A target net spin moment per atom among crystals with the Heusler structure

The task is to pick from 9 crystals with the Heusler structure the one whose net spin moment per atom is 0.40 μB, to within 0.03 μB. Each candidate in turn is calculated with PBE, using the unnamed code. Each candidate's density of states near the Fermi level, taken from earlier calculations:

```
candidate  DOS within 0.2 eV of the Fermi level (states/eV per atom)
Al2CoNi                                                          0.6
MnCo2Ge                                                          0.3
CrCo2Si                                                          0.5
MnNi2Ge                                                          0.7
VNi2Sb                                                           1.1
MnGaCo2                                                          0.6
MnNi2Sb                                                          0.6
MnRh2Sn                                                          0.5
TiAl2Pt                                                          0.7
```

A guide for crystals with the Heusler structure: when the density of states near the Fermi level is higher, the net spin moment per atom is mostly smaller. Earlier results show this. Starting with CrCo2Si, we obtain 1.00 μB. The result exceeds the target, so a higher density of states near the Fermi level is needed. MnNi2Ge has 0.7 states/eV per atom and gives 0.98 μB. We need to come down, so we choose VNi2Sb, whose density of states near the Fermi level is higher, at 1.1 states/eV per atom. This gives 0.41 μB. This crystal fits. No further candidate is needed.